The task is to determine the biaxial strain in the (0001) plane that brings the maximum zone-centre phonon frequency without LO shift of C (R-3m) to 1561 cm⁻¹ ± 7 cm⁻¹, by calculations with rev-vdW-DF2 in Quantum ESPRESSO. Only the settings -0.75, 0, +0.75 and +1.5 % can be computed.

Starting at −0.75 %, the calculation returns 1602 cm⁻¹. A value too high at the extreme setting leaves settings on one side only. Of these, 0 % comes next. Its result is 1556 cm⁻¹. The search ends here, after two runs. The result is within the tolerance. By interpolation between the runs, the value of exactly 1561 cm⁻¹ falls at about −0.082 %.